Among 8 crystals that contain strontium, the search is for a crystal with an effective hole mass of 0.803 mₑ, allowing 0.040 mₑ. Each candidate's effective hole mass is computed in turn with PBEsol in the unnamed plane-wave code.

Each candidate's minimum direct gap is known from earlier work of this kind and is shown in the following table.

| candidate | minimum direct gap (eV) |
|---|---|
| SrLi2SnS4 (I-42m) | 2.395 |
| SrCaO2 (P-3m1) | 3.281 |
| Sr2CaGa3Sn3H3 (R3) | 0.620 |
| Ba3SrMo4O16 (P1) | 3.951 |
| Sr2ZnH6 (I4/mmm) | 2.498 |
| Sr2HfSnO6 (Fm-3m) | 4.011 |
| SrCl2 (fluorite) | 5.341 |
| SrPbO2 (P-3m1) | 0.886 |

For crystals that contain strontium, earlier work suggests a general tendency: where the minimum direct gap is larger, the effective hole mass is mostly larger as well. The search makes use of this. The search starts with Sr2CaGa3Sn3H3, which gives 0.074 mₑ. The last result lies below the target, which points to a crystal with a larger minimum direct gap. SrLi2SnS4, at 2.395 eV, produces 0.776 mₑ. This crystal is therefore the one sought, and the search ends here.